## Finding a crystal with a given density among crystals that contain aluminium

Which of 14 crystals that contain aluminium has a density of 4.895 g/cm³, within 0.200 g/cm³? We calculate the density for one candidate at a time, with BEEF-vdW in VASP.

For all candidates the mean atomic mass is known in advance. Here it is:

```
candidate             mean atomic mass (u)
Al4CoIr2 (R-3m)                       78.8
Al7CoNi4Pt2 (Pm)                      62.3
AlFe2Sn (Heusler)                     64.3
TaAlRu2 (Heusler)                    102.5
Al2Cu (antifluorite)                  39.2
Y3AlO (Pm-3m)                         61.9
YAl2Ni (P4/mmm)                       50.4
Ti3Al4 (I4/mmm)                       35.9
Al2Ir (antifluorite)                  82.1
YAl4Ni3 (Im-3m)                       46.6
Al4CuRh (C2/m)                        45.7
Al2O3 (R-3c)                          20.4
AlCu2 (Cmcm)                          51.4
TaNb2Al7Ni2 (Cm)                      56.1
```

We draw on earlier results for crystals that contain aluminium. In these, a higher mean atomic mass mostly means a higher density. That steers the choice. First we calculate TaAlRu2. We get 11.462 g/cm³. Too high. Al2Cu has a lower mean atomic mass, 39.2 u. Its result is 4.003 g/cm³. The last two results give a linear estimate: a mean atomic mass of about 46.8 u. We take YAl4Ni3, at 46.6 u, as the nearest remaining candidate. It gives 5.022 g/cm³. This is the crystal we are looking for, so the search ends.